Determination of the strain along [0001] under uniaxial stress that gives LiSbTe2 (P-3m1) a specified minimum direct gap

Calculations with PBE+D3(BJ) in GPAW are used to find the strain along [0001] under uniaxial stress that brings the minimum direct gap of LiSbTe2 (P-3m1) to 0.712 eV within 0.010 eV. Structural relaxation was carried out in advance with PBEsol, not with the method used for the values reported here. Only the following settings can be evaluated: -3, -2, -1 and 0 %.

An initial run is made at −1 % and gives 0.736 eV.

With the value too high and only one run available, the correct direction is unknown. A run at 0 % gives 0.788 eV.

The last step went in the wrong direction, so the next run is made at −3 %, on the other side. It gives 0.628 eV.

The results at −3 % and −1 % lie on either side of the target. A run at −2 %, between them, gives 0.683 eV.

No setting is found. The target of 0.712 eV falls between the results of −2 % and −1 %, which are adjacent settings, and neither is within the tolerance. The result for −1 %, 0.736 eV, is the closer of the two. Linear interpolation gives about −1.5 % as the setting that would meet the target.

A summary of the runs, arranged in the order in which they were made, is given in the following table.

\begin{tabular}{lr}
\hline
strain (\%) & minimum direct gap (eV) \\
\hline
-1 & 0.736 \\
0 & 0.788 \\
-3 & 0.628 \\
-2 & 0.683 \\
\hline
\end{tabular}